Adjustment of strain along [11-20] under uniaxial stress for a prescribed maximum zone-centre phonon frequency without LO shift of NbB2 (P6/mmm)

Sought: the strain along [11-20] under uniaxial stress that gives NbB2 (P6/mmm) a maximum zone-centre phonon frequency without LO shift of 835.05 cm⁻¹, within 3.00 cm⁻¹. All runs were made with PBEsol in the unnamed plane-wave code. No settings other than -2, -1, 0, +1 and +2 % were considered in the calculations.

The search is started at 0 %, where 805.92 cm⁻¹ is obtained. This is too low, and the direction cannot be told from one run, so a second run is made at -1 %, giving 833.29 cm⁻¹. The deviation from the target is within the tolerance. The search was therefore closed.